For Fe2SiGe (P-6m2), the share of Ge replaced by Sn was sought at which the density of states near the Fermi level equalled 0.85 states/eV per atom to within 0.01 states/eV per atom. The density of states near the Fermi level was calculated with PBEsol using VASP 6.6.1. Runs were possible only at the following settings: 0, 33.3, 66.7 and 100 %.

The search began at 33.3 %, where the result was 0.87 states/eV per atom. Being too high, the result called for a second run, since one run alone did not indicate the direction. At 100 %, the value was 0.93 states/eV per atom. From a linear estimate based on the last two runs, the target was expected at about 11 %. The next run, at 0 %, gave 0.81 states/eV per atom. The search ended without a setting inside the tolerance. Results at the adjacent settings 0 % and 33.3 % bracketed the target of 0.85 states/eV per atom, with 33.3 % the closer at 0.87 states/eV per atom. Interpolating linearly, the target would have been reached at roughly 22 %.